This search covers 15 crystals that contain platinum. The target bulk modulus is 201.57 GPa, with a tolerance of 8.00 GPa. One candidate at a time is calculated with PBEsol, using SIESTA 5.4.2.

The following table lists the formation energy of the candidates. Each value is taken from earlier calculations.

| candidate | structure | formation energy (eV/atom) |
|---|---|---|
| TiAlCoPt | P4mm | -0.723 |
| LiCuPt | Imma | -0.250 |
| LiPt7 | Fm-3m | -0.241 |
| ZrPtSi | half-Heusler | -1.058 |
| PdPt3 | Cu3Au type | -0.024 |
| Pd3Pt | Cu3Au type | -0.019 |
| Li2Zn4PdPt | R-3m | -0.544 |
| AuPt | WC type | 0.069 |
| Rb2PtCl6 | Fm-3m | -1.420 |
| InPtSn | half-Heusler | -0.459 |
| Mg2Pt | antifluorite | -0.503 |
| Nb3Pt | Pm-3n | -0.423 |
| Cu3Pt | Cu3Au type | -0.128 |
| LiInPtSn | F-43m | -0.446 |
| HfPtSi | half-Heusler | -1.033 |

We use a rule from earlier results for crystals that contain platinum. In these crystals, the bulk modulus mostly rises with the formation energy. So a higher formation energy points to a higher bulk modulus.

1. First, Li2Zn4PdPt is calculated. Its bulk modulus is 127.36 GPa.
2. This result is too low. A crystal with a higher formation energy is tried next. That is PdPt3, with a formation energy of -0.024 eV/atom. It gives 271.38 GPa.
3. The last two results define a straight line. That line reaches the target at a formation energy of about -0.276 eV/atom. Of the candidates left, LiCuPt is nearest (-0.250 eV/atom). It yields 122.60 GPa.
4. By a straight line through the last two results, the target lies near a formation energy of -0.130 eV/atom. We take Cu3Pt, whose formation energy of -0.128 eV/atom is closest among those left. It gives 198.95 GPa.

The result lies within the tolerance. So this is the crystal sought.